## Screening crystals that contain aluminium by formation energy

Our search covers 12 crystals that contain aluminium. The target is a formation energy of 0.5802 eV/atom with a tolerance of 0.0700 eV/atom. Each step is one calculation with MACE-MPA-0 in MACE.

For every candidate, the volume per atom is already known from earlier calculations. Here they are.

| candidate | volume per atom (Å³) |
|---|---|
| Al2AsP (R3m) | 21.9 |
| Sc2AlIn2N5 (C2/m) | 11.6 |
| V2Al (P4_2/mnm) | 13.9 |
| Mn3Al3IrSn (P-6m2) | 14.5 |
| CaAl6 (Pm-3m) | 33.4 |
| AlGaCu2O4 (C2/m) | 10.9 |
| Al3GaIn6B2Sb12 (P1) | 30.8 |
| ZnAlNi6C2 (P4/mmm) | 10.6 |
| AlN (WC type) | 9.1 |
| MgAlGaO4 (R3m) | 10.6 |
| Lu2AlGaS5O (Cm) | 19.9 |
| Al2GaIn4As7 (R3m) | 26.9 |

Among crystals that contain aluminium, a larger volume per atom has mostly gone with a higher formation energy in earlier results. This helps us decide which candidate to try.

We start the search with Mn3Al3IrSn and obtain -0.1144 eV/atom. The value is below the target. We therefore choose Al2AsP, which has a larger volume per atom of 21.9 Å³, and obtain -0.5505 eV/atom. This is a setback. Al2AsP lands further from the target, contrary to the rule of thumb, which shows that the volume per atom is not the only factor. We keep searching. We are below the target, so the next crystal should have a larger volume per atom. CaAl6 fits, with 33.4 Å³, and gives 0.5493 eV/atom. That is close enough to 0.5802 eV/atom, and the search ends with this crystal.